At which share of Sc replaced by Ga does the mean nearest-neighbour distance of Sc2O3 (R-3c) reach 2.00 Å, within 0.01 Å? This is answered here by calculations with PBE in the unnamed code. For reference, the available settings are 0, 37.5, 50, 75 and 100 %, and no others.

At 100 %, the first calculation yields 1.95 Å. Since the first run already used the outermost setting and fell short, only one side of the range is left to try. With 50 %, the value comes out at 1.98 Å. From the last two runs, a linear estimate gives roughly 17 %. The next run is at 0 %, the nearest available setting, with a result of 2.07 Å. A linear estimate from the last two runs puts the target near 39 %. The closest setting that can be used is 37.5 %, and it gives 2.00 Å. With this, the target of 2.00 Å is reached within the tolerance, and no further runs are needed.